# Density of SiGeO4 (Cmmm) as a function of biaxial strain in the (100) plane

Target: a density of 5.470 g/cm³ for SiGeO4 (Cmmm), within 0.020 g/cm³. Setting varied: biaxial strain in the (100) plane. Method: PET-MAD-S 1.6+D3(BJ) in UPET. The data set covers -2, -1, 0, +1 and +2 % and no other settings.

Run 1 is at 0 %. The result is 5.380 g/cm³.

The value so far is too low. Since stretching a crystal usually lowers its density, the next run uses −1 %. It gives 5.468 g/cm³. The target is met within the tolerance. The search ends after two runs.